For Bi2AsSeCl (I-4m2), the pressure was sought at which the calculated mean nearest-neighbour distance equals 2.963 Å within 0.001 Å. All runs used PBEsol in VASP. Only the settings 0, 0.5, 1 and 2 GPa were accessible in the calculations.

A value of 2.978 Å is obtained in the first run, at 0 GPa. It is known that pressure usually brings the atoms closer together. With the current value too high, 0.5 GPa is chosen next and yields 2.970 Å. A linear estimate from the last two points puts the target near 0.94 GPa, so the next run is at 1 GPa, the closest available setting. It yields 2.963 Å. That is close enough to 2.963 Å, and the search concludes after three runs.

For reference, the runs discussed above are summarized below in chronological order.

```
pressure (GPa)  mean nearest-neighbour distance (Å)
0                                             2.978
0.5                                           2.970
1                                             2.963
```